The target here is a band gap of 4.714 eV for SiO2 (rutile), accepted within 0.030 eV. Runs at different values of the biaxial strain in the (001) plane are calculated with PBE in Quantum ESPRESSO until one meets it. Only the settings -1.5, 0, +1.5 and +3 % can be computed.

The search starts at +1.5 %, where the result is 4.870 eV. This is above the target, and a single run does not show which way to move, so a second run is made at -1.5 %. It gives 5.310 eV.

A linear estimate from the last two results places the target near +2.6 %. The next run is therefore at +3 %, the closest setting available, and it gives 4.700 eV. The search is complete after three runs, because this value is within the tolerance.